We searched 9 crystals that contain aluminium for one with a bulk modulus of 147 GPa, within 5 GPa. Each candidate was calculated in turn with PET-OMAD-S in UPET.

Earlier calculations provide the formation energy for all candidates. The table lists them.

| candidate | structure | formation energy (eV/atom) |
|---|---|---|
| Ti3V3Al2C4 | P3m1 | -0.73 |
| Al3Ga6InSb2P12 | C2 | -0.24 |
| Al5AsP4 | Cm | -0.54 |
| Zr2AlRh4Bi | R-3m | -0.76 |
| AlIn2Bi2P | I-4m2 | 0.03 |
| ZrAl2B6 | R-3m | -0.34 |
| Al4Sb3As | Amm2 | -0.17 |
| Al6BiSb5 | P-4m2 | -0.08 |
| AlGaInP3 | P3m1 | -0.37 |

The choice of candidates followed a trend from earlier results for crystals that contain aluminium. In these, the bulk modulus mostly falls as the formation energy rises. Al4Sb3As was calculated first. It gives 53 GPa. To raise the result, we chose Al5AsP4, whose formation energy is lower (-0.54 eV/atom). This gives 79 GPa. The value is too low. The next candidate, Zr2AlRh4Bi, has a lower formation energy of -0.76 eV/atom and gives 148 GPa. This crystal meets the target of 147 GPa, and the search ends.